This page records a search among 10 crystals that contain cadmium for a longitudinal speed of sound of 4.53 km/s (tolerance 0.05 km/s). Calculations were done one by one with PET-OMat-S+D3(BJ) in UPET. For each candidate, the mean nearest-neighbour distance from earlier calculations is as follows.

```
candidate,structure,mean nearest-neighbour distance (Å)
ZnCd2Te3,I-4m2,2.738
Cd4Te2SeS,Pm,2.642
MgCdHg2SeS3,Pm,2.515
Mg2CdHgSeS3,Amm2,2.485
MgCd2Te2Se,P3m1,2.697
Cd2GeSnP4,P1,2.399
Rb4CdAsP,R3m,3.028
CdZnS2,P3m1,2.384
Zn3Cd8HgSe10S2,P1,2.527
Lu2CdS4,spinel,2.572
```

In earlier results for crystals that contain cadmium, the longitudinal speed of sound is mostly lower when the mean nearest-neighbour distance is larger. This trend guides the choice.

1. First candidate: Mg2CdHgSeS3, with 4.10 km/s.
2. Since the result is below the target, I picked CdZnS2, with a smaller mean nearest-neighbour distance of 2.384 Å. Its result is 4.56 km/s.

That matches the target of 4.53 km/s within the tolerance, so this crystal is the one, found after two runs.